The task: find the share of S replaced by Te at which ZnHgSeS (P3m1) has a mean nearest-neighbour distance of 2.472 Å, within 0.010 Å. We use PBE in the unnamed plane-wave code for each run. Only a fixed set of settings can be run: 0, 33.3, 66.7 and 100 %.

We start at 66.7 %. The result is 2.557 Å. Too high. We do not yet know which way the setting should move. A second run at 33.3 % gives 2.500 Å.

Good direction, but we need more. At 0 % the result is 2.448 Å. Neither 0 % nor 33.3 % gives a result within the tolerance. These two settings sit next to each other, and 2.472 Å lies between what they give. So there is no setting left to try. The nearest result comes from 0 %: 2.448 Å. Joining the two results with a straight line gives about 15 % for the target.

The following table sums up the runs. Rows follow the order in which they were made.

\begin{tabular}{lr}
\hline
share replaced (\%) & mean nearest-neighbour distance (Å) \\
\hline
66.7 & 2.557 \\
33.3 & 2.500 \\
0 & 2.448 \\
\hline
\end{tabular}